The target was a density of 8.062 g/cm³, within 0.400 g/cm³. The candidates were 15 crystals with the rock-salt structure. I calculated one at a time, with TPSS in VASP. The table lists the mean atomic mass of each candidate. These values were known beforehand.

| candidate | mean atomic mass (u) |
|---|---|
| LiH | 4.0 |
| ScS | 38.5 |
| ZrN | 52.6 |
| SnTe | 123.2 |
| YP | 59.9 |
| ScP | 38.0 |
| NaCl | 29.2 |
| TaN | 97.5 |
| TaB | 95.9 |
| FeO | 35.9 |
| NaI | 74.9 |
| PrO | 78.5 |
| ZrB | 51.0 |
| YbSe | 126.0 |
| YS | 60.5 |

For crystals with the rock-salt structure, earlier results show a clear trend. A higher mean atomic mass usually means a higher density. So I picked candidates with that in mind.

The first candidate was ZrN. Its density came out at 7.219 g/cm³.

Too low. Next was YS, with a higher mean atomic mass of 60.5 u. The result was 4.774 g/cm³.

The rule of thumb failed for YS. Its result moved away from the target, so mean atomic mass doesn't decide everything. The search went on. Since we are below the target, we move to a higher mean atomic mass. TaB, at 95.9 u, gives 13.233 g/cm³.

The last two results, on a straight line, call for a mean atomic mass near 74.3 u. Among the remaining crystals, NaI is closest with 74.9 u. Its result was 3.611 g/cm³.

A linear estimate from the last two results points to a mean atomic mass near 84.6 u. The closest remaining candidate is PrO (78.5 u). The result was 8.316 g/cm³.

That matches 8.062 g/cm³ within the tolerance. This is the one. It took five runs.